**Finding the strain along [110] under uniaxial stress at which LiLaZn4Ge4 (P4mm) reaches a given density**

Calculations with PBEsol in GPAW are used to find the strain along [110] under uniaxial stress that brings the density of LiLaZn4Ge4 (P4mm) to 6.234 g/cm³, within 0.007 g/cm³. Calculations are available only at the following settings: -3, -1.5, 0, +1.5 and +3 %.

A first run is made at 0 %. It gives 6.169 g/cm³. It is known that stretching a crystal usually lowers its density. As the value is too low, the search moves to -1.5 % and obtains 6.195 g/cm³. A linear estimate from the last two runs points to about -3.7 %. The closest setting available is -3 %, which gives 6.237 g/cm³. With this value inside the tolerance, the search is complete after three runs.